Search over 10 crystals that contain arsenic for a band gap of 1.064 eV, within 0.080 eV. One HSE06 calculation per candidate, run in VASP. The crystal structures had been relaxed with PBEsol before these calculations. The mean atomic mass is already known for every candidate:

```
candidate   structure  mean atomic mass (u)
In3Sb2As         P3m1                 110.5
CaMgAsI          Pmm2                  66.6
Ga2InAs3       C222_1                  79.8
Al3InAs4           Cc                  61.9
GaIn2As2P       I-4m2                  80.0
In3AsPN          P3m1                  77.4
Al2Ga2As3P       Amm2                  56.1
Ga2AgAsSeS     C222_1                  72.2
InBSbAs          P3m1                  80.6
Al3AsP2          P3m1                  36.3
```

The choice of candidates follows a trend seen earlier for crystals that contain arsenic. Those with a higher mean atomic mass mostly have a smaller band gap.

Starting with In3AsPN: 0.000 eV. Too low, so a crystal with a lower mean atomic mass is next: Al2Ga2As3P (mean atomic mass 56.1 u). It gives 1.912 eV. Drawing a straight line through the last two results gives about 65.5 u for the mean atomic mass. Of those left, CaMgAsI (66.6 u) is nearest: 1.817 eV. Too high. Ga2AgAsSeS, whose mean atomic mass is 72.2 u, is higher in mean atomic mass and gives 1.069 eV. This crystal meets the target within the tolerance. The search stops here.